ZnCu (CsCl type): finding the biaxial strain in the (111) plane that gives the wanted basal-plane product of resistivity and mean free path

The task: find the biaxial strain in the (111) plane at which ZnCu (CsCl type) has a basal-plane product of resistivity and mean free path of 7.01 ×10⁻¹⁶ Ω m², within 0.01 ×10⁻¹⁶ Ω m². We use r2SCAN in the unnamed plane-wave code for each run. The structures used here come from an earlier relaxation with PBEsol. Keep the available settings in mind. They are -2, -1, +1 and +2 %, and nothing in between.

First run: at -2 %, we get 6.97 ×10⁻¹⁶ Ω m². The first run sat at one end of the settings, and the value was too low. There is nowhere to go but the other way. So the next run uses -1 %, which gives 7.01 ×10⁻¹⁶ Ω m². That is within the tolerance, so the search stops here.